Finding the pressure that gives Sn3Se4S2 (R3) the wanted band gap

We want the pressure that brings the band gap of Sn3Se4S2 (R3) to 1.04 eV, allowing 0.02 eV either way. Calculations with G0W0@PBE in VASP settle this. For the structures, we relied on a prior relaxation with PBE+D3(BJ). Calculations are only available at the following settings: 0, 0.5, 1, 1.5 and 2 GPa.

To begin with, we calculate at 0 GPa and get 1.08 eV. A first run at the outermost setting gave a value that was too high. The only way to go from there is toward the other end, so we tried 1 GPa next and got 0.90 eV.

Since the target falls between the runs at 0 GPa and 1 GPa, the next run is at 0.5 GPa, in between. That gives 0.98 eV. This one does not resolve. The target, 1.04 eV, falls between the results for the neighbouring settings 0 GPa and 0.5 GPa, and both are outside the tolerance. 0 GPa is the closer of the two, giving 1.08 eV. A straight-line estimate places the target at about 0.20 GPa.